## The c-axis Drude plasma energy of LaH2 (fluorite) as a function of biaxial strain in the (001) plane

Using PBEsol in VASP 6.6.1, we look for the biaxial strain in the (001) plane at which LaH2 (fluorite) reaches a c-axis Drude plasma energy of 3.960 eV, allowing a deviation of 0.010 eV. We cannot choose the setting freely, because runs are possible only at -1, -0.5, +0.5 and +1 %.

The first run, at −0.5 %, gives 3.925 eV.

This value lies below the target. One run alone does not tell us in which direction to go, so we try +1 % next and obtain 4.011 eV.

A linear estimate based on the last two runs places the target at roughly +0.11 %. At +0.5 %, the closest setting we can use, the result is 3.988 eV.

Since −0.5 % and +0.5 % are adjacent settings and the target of 3.960 eV lies between their results, the search cannot be refined any further. Neither result is within the tolerance. We report +0.5 % as the closer one, with 3.988 eV. Drawing a straight line between the two results, the target would be reached at about +0.06 %.